## On the biaxial strain in the (001) plane required for a given electronic permittivity of ScAl2InN4 (I-4)

The aim is to find the biaxial strain in the (001) plane at which the electronic permittivity of ScAl2InN4 (I-4) equals 6.08, within a tolerance of 0.01. The calculations use PBE in VASP 6.6.1. The set of settings at which calculations were possible is limited to -1, 0, +1 and +2 %.

A first run is made at +1 %, giving 6.04. As the value is too low and the direction of change is not yet known, a further calculation is performed at -1 %. It gives 5.99. A straight line through the last two results reaches the target at about +2.6 %. The nearest available setting is +2 %, which gives 6.08. With this result inside the tolerance, the search is complete after three runs.